The biaxial strain in the (001) plane that gives NbAlFe2 (Heusler) a chosen volume per atom

At which biaxial strain in the (001) plane does the volume per atom of NbAlFe2 (Heusler) reach 13.135 Å³? A deviation of 0.030 Å³ is allowed. The runs use PBE in CP2K. The settings at which a calculation may be performed are restricted to -1.5, -0.75, 0, +0.75 and +1.5 %.

The first result is 12.732 Å³. It comes from the run at -1.5 %. So far the result was too low. It is known that stretching a crystal usually gives it more volume. That pointed to -0.75 % as the next setting. The run gave 12.858 Å³. A linear estimate from the last two runs points to about +0.90 %. The run at +0.75 % is the nearest possible. Its value is 13.119 Å³. The target is 13.135 Å³, and this is within the tolerance. We stop here.